**Searching crystals of three elements for a chosen density**

Which of 14 crystals of three elements has a density of 2.3 g/cm³, within 0.1 g/cm³? The density is calculated with PBE+D3 in SIESTA 5.4.2, one candidate at a time.

We already know the mean atomic mass of all candidates. Here it is:

```
candidate     structure  mean atomic mass (u)
LiInO2         I4_1/amd                    38
In2AsP              R3m                    84
LiCdP      half-Heusler                    50
MgZnO2             P3m1                    30
BaClF            P4/nmm                    64
Ag3SbO3             R3c                    70
ZnCdP4             F222                    50
LiZnP      half-Heusler                    34
ZnCdSe2           P-4m2                    84
Ge3Sn3N8             R3                    49
SnPbP2              R3m                    97
HgZnTe2            P3m1                   130
Na3PS4          P-42_1c                    29
AlInO3         P6_3/mmc                    38
```

For crystals of three elements, the mean atomic mass and the density tend to rise together. Earlier results show that a higher mean atomic mass mostly means a higher density. The search follows that hint.

The search opens with Ge3Sn3N8. Its density is 6.1 g/cm³.

The result is too high. The next pick is Na3PS4, with a lower mean atomic mass of 29 u. It returns 2.3 g/cm³.

It lies within the tolerance, so this is the crystal that was sought. The search took two runs.